# Crystals that contain oxygen: picking a crystal by its band gap

Among 13 crystals that contain oxygen, you look for a band gap of 3.61 eV, with a tolerance of 0.20 eV. The calculations run one by one in GPAW 26.7.0 with HSE06@PBE. All calculations use geometries relaxed beforehand with PBE. The table below lists the mean atomic mass of every candidate, which is already known.

```
candidate	structure	mean atomic mass (u)
Sr2ZrSnO6	Pmna	48.1
Li2HgSi2O6	R-3	33.3
Pb2B2O5	P-1	57.3
LiSiBO4	I-4	15.7
Y2Si2O7	P2_1/c	31.5
Ba2ZnHgO4	P2	75.6
LaGa2BiO6	P4/mmm	58.3
AlGa5In2O12	P1	39.9
SiSn3O8	Pmmm	42.7
AlGaBi2O6	R-3	61.1
Cs6IClO2	P-6m2	99.2
SiO2	P4_32_12	20.0
Au2BiAsO8	C2	67.2
```

Among crystals that contain oxygen, those with a higher mean atomic mass mostly have a smaller band gap in earlier results, and this guides our choice.

For LiSiBO4, the first candidate, you obtain 8.31 eV.

The result lies above the target. You move to a higher mean atomic mass and pick Ba2ZnHgO4 (75.6 u), which yields 2.90 eV.

A linear estimate from the last two results points to a mean atomic mass near 67.7 u. The closest remaining candidate is Au2BiAsO8 (67.2 u), which yields 2.45 eV.

Contrary to the rule, Au2BiAsO8 moves away from the target. So the mean atomic mass is only part of the picture, and the search goes on. Since the value falls short of the target, Pb2B2O5 comes next, with a lower mean atomic mass of 57.3 u. It gives 3.86 eV.

The last two points suggest, on a straight line, a mean atomic mass of roughly 59.1 u. Among the remaining crystals LaGa2BiO6 is closest, at 58.3 u. Its result is 3.90 eV.

LaGa2BiO6 goes against the rule of thumb and takes the value further from the target. Clearly the mean atomic mass alone does not decide, and you carry on. Since the value exceeds the target, AlGaBi2O6 comes next, with a higher mean atomic mass of 61.1 u. It gives 3.79 eV.

That matches the target of 3.61 eV, and the search ends after six runs.